**Search over biaxial strain in the (0001) plane for a target minimum optical phonon frequency in Mg3Sb2 (P-3m1)**

Our aim was to locate the biaxial strain in the (0001) plane at which Mg3Sb2 (P-3m1) has a minimum optical phonon frequency of 71.77 cm⁻¹, allowing a deviation of 0.60 cm⁻¹, and we did this through a series of PBEsol calculations in VASP. The set of settings we were able to run comprises -3, -1.5, 0, +1.5 and +3 % and nothing else.

The first run, at 0 %, gave 74.66 cm⁻¹. The result lay too high. To learn which way to move, we ran a second calculation at +1.5 %, giving 71.41 cm⁻¹.

This lies within the tolerance, so the search ended here after two runs. An interpolation between the runs puts the setting for exactly 71.77 cm⁻¹ at roughly +1.33 %.